Screening crystals that contain platinum by their mean nearest-neighbour distance

This section shows how to search a set of 11 crystals that contain platinum for a mean nearest-neighbour distance of 2.6494 Å, within 0.0200 Å. The mean nearest-neighbour distance of each candidate is calculated in turn with PBEsol in GPAW. The table below gives the mean atomic mass of each candidate, which is known in advance.

```
candidate	mean atomic mass (u)
Hf4CdPt (C2/m)	170
Al4Co2NiPt (P4/mmm)	60
PdPt3Si4 (Pm)	100
Pt3SnTe8 (P-3m1)	144
CoPtSn4 (P4/mmm)	121
Sc2V2CuPt (P4/mmm)	75
FeCoPtRh (Pmmm)	103
V3Pt (Pm-3n)	87
CoPtRuSi6 (Imm2)	58
CoPtSiGe (Pmc2_1)	89
Zn4AuPd2Pt (Pmmm)	108
```

It helps to know a trend seen in earlier results for crystals that contain platinum: a higher mean atomic mass usually comes with a larger mean nearest-neighbour distance. We rely on this trend when picking candidates.

Our starting candidate is Pt3SnTe8, whose mean nearest-neighbour distance is found to be 2.7238 Å.

We are above the target, so we look for a lower mean atomic mass. The choice falls on CoPtSn4, with 121 u, which gives 2.6885 Å.

If we draw a straight line through the last two results, we expect the target near a mean atomic mass of 96 u. The closest remaining crystal is PdPt3Si4 (100 u), which yields 2.4279 Å.

The last two results define a straight line, which reaches the target at a mean atomic mass of approximately 118 u. The remaining candidate nearest to this is Zn4AuPd2Pt, with 108 u, and it gives 2.6510 Å.

With this result we have found the crystal we were looking for, and no further candidates need to be examined.